Take YScGaN3 (Imm2). We change its pressure until the change in volume per atom is -3.3 %, within 0.2 %. The calculations are LAK, done in VASP 6.6.1. There are runs at 2.5, 5, 7.5 and 10 GPa. Those are the only settings we can use.

At 7.5 GPa, the first run gives -3.8 %. Too low. With only one point, the direction is unclear. A second run at 10 GPa gives -4.8 %. Wrong direction. The next run is at 5 GPa, on the other side. The result is -2.6 %. Look at 5 GPa and 7.5 GPa, which sit next to each other. The target -3.3 % falls between their results. But neither one is close enough. Of the two, 7.5 GPa comes closest, at -3.8 %. Drawing a line between them, we would hit the target near 6.5 GPa.